Problem: which of the 11 crystals that contain platinum has a longitudinal speed of sound of 3.975 km/s, to within 0.050 km/s? The longitudinal speed of sound is calculated with PET-OMat-S in UPET, one candidate at a time.

Earlier calculations give the mean nearest-neighbour distance of each candidate, listed below.

| candidate | structure | mean nearest-neighbour distance (Å) |
|---|---|---|
| Ga2Pt9Sn | P-3m1 | 2.7847 |
| FeNi2Pt3 | P2/m | 2.6232 |
| Co2Pt2Si3Ge | Pm | 2.3281 |
| Co5Ni2Pt3 | P4/mmm | 2.5603 |
| CoPt2Si6 | P-3m1 | 2.3863 |
| Pd2Pt7 | P-31m | 2.7901 |
| Ni2PtIrSi2 | P3m1 | 2.3550 |
| HfNi2PtSi4 | Pm | 2.3742 |
| Tl2Pt | I4/mcm | 2.9467 |
| Pt2WSi3 | Pmc2_1 | 2.4537 |
| FePtSiGe | P2_1 | 2.3537 |

Earlier results suggest that, for crystals that contain platinum, a larger mean nearest-neighbour distance usually comes with a lower longitudinal speed of sound, so we choose accordingly.

The first candidate is CoPt2Si6. Its longitudinal speed of sound comes out at 5.073 km/s. Too high. We therefore take FeNi2Pt3, whose mean nearest-neighbour distance is larger (2.6232 Å), and obtain 4.314 km/s. A linear estimate from the last two results gives a mean nearest-neighbour distance of roughly 2.7290 Å. The closest remaining candidate is Ga2Pt9Sn, at 2.7847 Å, which gives 3.988 km/s. We have found the crystal matching 3.975 km/s, after three runs.